## Search over biaxial strain in the (10-10) plane for a target minimum optical phonon frequency of ScInN2 (R-3m)

The aim was to find the biaxial strain in the (10-10) plane at which the minimum optical phonon frequency of ScInN2 (R-3m) reached 124.87 cm⁻¹, within 1.00 cm⁻¹. This was determined by calculations with PBEsol in SIESTA 5.4.2. The calculations were restricted to -2, -1, 0, +1 and +2 %, and no other settings were available.

Starting at +2 %, the calculation gave a value of 115.71 cm⁻¹. Since the first run already lay at an end of the range and fell below the target, the remaining choices lay on a single side. The search moved to 0 %, where the result was 135.97 cm⁻¹. Drawing a straight line through the two most recent results gave an estimate of about +1.1 %. At +1 %, the nearest setting available, the value was 125.49 cm⁻¹. As this was within the tolerance, the search stopped at that point.